Calculations with revPBE+D3(BJ) in VASP 6.6.1 are used to find the volume per atom at which the pressure of TiC (rock salt) equals -15 GPa to within 1 GPa. Within this work, runs are possible at 9.752, 10.158, 10.361 and 10.767 Å³ and at no other settings.

At 10.158 Å³, the first run yields -10 GPa.

It is known that a smaller volume means a higher pressure. With the present value too high, the next run therefore uses 10.361 Å³, which yields -15 GPa.

Here the tolerance is met, and the search stops after two runs in total.